Which of 9 crystals that contain tungsten has a bulk modulus of 69 GPa, within 1 GPa? We compute the bulk modulus one candidate at a time with r2SCAN+rVV10 in the unnamed code.

Each candidate's volume per atom, from earlier calculations:

| candidate | structure | volume per atom (Å³) |
|---|---|---|
| WMoSe2S2 | P-6m2 | 19.3 |
| WTeSe | P6_3mc | 23.0 |
| WMoS4 | P-6m2 | 18.1 |
| WMoO6 | Pmn2_1 | 12.3 |
| W3MoTe8 | P-6m2 | 25.7 |
| WMoSe6 | Amm2 | 24.4 |
| WB2 | P6_3/mmc | 9.1 |
| WSe3 | Cmcm | 24.5 |
| W3MoS8 | P-6m2 | 18.1 |

Following earlier results for crystals that contain tungsten, in which a larger volume per atom mostly came with a lower bulk modulus, the choice is made accordingly. We start with W3MoS8, which gives 60 GPa. Since the value is too low, we pick WMoO6 with its smaller volume per atom (12.3 Å³) and obtain 69 GPa. This lies close enough to the target of 69 GPa, which makes this crystal the answer.